Searching crystals that contain niobium for a chosen density of states near the Fermi level

We search 11 crystals that contain niobium for a density of states near the Fermi level of 1.355 states/eV per atom, within 0.030 states/eV per atom. Candidates are calculated one by one with mBEEF in VASP 6.6.1.

Earlier calculations give the volume per atom of each candidate:

```
candidate,structure,volume per atom (Å³)
Nb6AlSn,Pm-3,17.6
Ta3Nb2,I4/mmm,17.4
NbWMo2,F-43m,15.8
NbVMo2,P4/mmm,15.3
Nb2P3,P-6m2,16.7
NbW,Cmmm,16.3
NbVMo2,F-43m,15.3
TiNbSi,P-62m,15.6
TiNbAlC,P-3m1,14.0
Nb4VC2N3,P-6m2,10.5
Ta3NbMo4,P4/mmm,16.2
```

Earlier results for crystals that contain niobium link the two properties: a larger volume per atom usually means a higher density of states near the Fermi level. We use this to choose.

First comes NbVMo2 (F-43m), with a result of 0.689 states/eV per atom.

This lies below the target. We move to a larger volume per atom and pick Nb6AlSn (17.6 Å³). It gives 1.335 states/eV per atom.

This is the crystal we looked for.